We look for the share of O replaced by N at which Li2PdO2 (Immm) has a gap between filled and empty levels of 1.150 eV. A difference of 0.040 eV is allowed. The runs use PBE in the unnamed plane-wave code. The available settings are 0, 4.17, 6.25 and 10 %. Runs at any other setting are not possible.

The first setting is 4.17 %. It gives 0.592 eV. This lies below the target. A second run at 0 % shows the direction. It gives 1.169 eV. It is within the tolerance. So two runs were enough to reach the target.